Which of 11 crystals of three elements has a maximum zone-centre phonon frequency without LO shift of 330.5 cm⁻¹, within 20.0 cm⁻¹? To find out, I calculated the maximum zone-centre phonon frequency without LO shift of the candidates one at a time with SevenNet-0+D3(BJ) in SevenNet.

Each candidate's mean atomic mass, known in advance, is given below:

```
candidate  structure  mean atomic mass (u)
Nb4Cu2O11       C2/m                 39.69
Al2BiAs        P-4m2                 84.47
Zr3HfS8        I-42m                 59.05
Rb2PdF6        Fm-3m                 43.48
In3Se2S           Cm                 89.08
MgZnCl4         C2/m                 38.58
Al5As4P          R3m                 46.56
TaSbF8          P2/m                 45.47
MgZr2O5         Cmcm                 35.84
Zr2N2O        I4/mmm                 45.29
KLaO2           R-3m                 52.50
```

To choose the next candidate, I relied on earlier results for crystals of three elements: those with a higher mean atomic mass mostly show a lower maximum zone-centre phonon frequency without LO shift.

1. The search began with KLaO2, which gave 409.9 cm⁻¹.
2. This value is too high. A higher mean atomic mass was called for, so I chose Zr3HfS8, at 59.05 u, which gave 335.1 cm⁻¹.

This crystal is therefore the one sought, found after two runs.